## Finding the strain along [1-100] under uniaxial stress that gives TaS2 (CdI2 type) a chosen transverse strain

The question is which strain along [1-100] under uniaxial stress gives TaS2 (CdI2 type) a transverse strain of 0.17 %, with a tolerance of 0.02 %. Runs with PBE+D3(BJ) in the unnamed code settle it. Our calculations admit no settings other than -1, -0.5, +0.5 and +1 %.

We begin at -0.5 % and obtain 0.09 %. So far the value is too low. Given that a crystal that is stretched in one direction usually shrinks across it, the search turns to -1 %, where the calculation yields 0.17 %. After two runs, the setting -1 % yields 0.17 % and so meets the target.